I look for the biaxial strain in the (0001) plane that gives Al3P2N (P3m1) a minimum optical phonon frequency of 100.1 cm⁻¹, within 0.4 cm⁻¹. Method: r2SCAN, run in VASP 6.6.1. I have no settings other than -3, -1.5, 0, +1.5 and +3 % to work with.

Starting point −3 %. Result: 94.9 cm⁻¹.

I started at one end of the available settings and the value was too low. Every remaining setting lies on one side. With 0 % the value is 99.9 cm⁻¹. This result is within the tolerance, so no further runs are needed.